A crystal with a chosen density among crystals of space group P4mm

We look for a crystal among 13 crystals of space group P4mm with a density of 8.6 g/cm³. A result within 0.2 g/cm³ counts. Each candidate is calculated on its own with SevenNet-l3i5 in SevenNet 0.13.0. For each candidate, the mean atomic mass is known in advance. The values are listed here.

| candidate | mean atomic mass (u) |
|---|---|
| Ba2VPN4 | 51.58 |
| VAlSi2S2 | 33.04 |
| Mn2Cu2BiAs | 86.81 |
| TaNb2AsO10 | 42.98 |
| Ta3SbO10 | 58.90 |
| TaNb2PO10 | 39.84 |
| Sr2Cu2SeOF2 | 54.41 |
| Ti2Al5Co2Rh5 | 61.65 |
| Sr2TiSnO6 | 43.78 |
| Pb4TeSe2S | 143.30 |
| TaNb2SbO10 | 46.32 |
| Hf3Ti5N8 | 55.43 |
| Au8Sb3As | 168.00 |

Earlier results for crystals of space group P4mm show a trend. Those with a higher mean atomic mass mostly have a higher density. I used this to choose the next candidate. For Ta3SbO10, the first candidate, we get 5.1 g/cm³. The value is too low, so the next crystal needs a higher mean atomic mass. We try Mn2Cu2BiAs (86.81 u) and get 8.6 g/cm³. This result is within the tolerance, so the search is over. This is the crystal we wanted.